**Which of the crystals of space group C2/m has the wanted linear thermal expansion coefficient at 300 K**

The goal is a linear thermal expansion coefficient at 300 K of 16.9 ×10⁻⁶/K, with a tolerance of 0.6 ×10⁻⁶/K, among 13 crystals of space group C2/m. We work through them one by one with PBEsol calculations in Quantum ESPRESSO. The table below lists the Debye temperature for every candidate, taken from earlier calculations.

| candidate | elastic Debye temperature (K) |
|---|---|
| Na3ScIn2S6 | 352 |
| NbAs2 | 451 |
| BaSrMg4Sb4 | 258 |
| NaLi2Co3O6 | 686 |
| BaMg2SbAs | 279 |
| In2Si2O7 | 517 |
| YIn2Cu3O6 | 331 |
| Mg3Sb2 | 245 |
| Mg3As2 | 326 |
| ScAlN2 | 704 |
| Ca2MgC3N6 | 441 |
| BaSrCd4As4 | 240 |
| TiO2 | 609 |

The choice is guided by earlier results for crystals of space group C2/m, in which a higher Debye temperature mostly came with a smaller linear thermal expansion coefficient at 300 K.

So we try Ca2MgC3N6 first, and the linear thermal expansion coefficient at 300 K is 10.1 ×10⁻⁶/K. The value is below the target, so we move to Mg3Sb2, with its lower Debye temperature of 245 K. It gives 17.1 ×10⁻⁶/K. Since the result is within the tolerance of the target value, this is the crystal we wanted.